This memo tracks a search: for TiC (rock salt), what share of Ti replaced by Nb brings the longitudinal speed of sound to 9.9 km/s within 0.1 km/s? Each run uses MACE-MPA-0 in MACE 0.3.16. For this study, runs are limited to 0, 25, 50, 75 and 100 %, with nothing in between.

We start at 75 % and get 9.0 km/s. Too low so far. One run is not enough to know which way to go, so a second one at 50 % follows, giving 9.4 km/s. The straight line through the two most recent runs hits the target around 19 %. At 25 %, the nearest available setting, we get 9.9 km/s. Good enough: it is inside the tolerance band around 9.9 km/s, so no further runs are needed.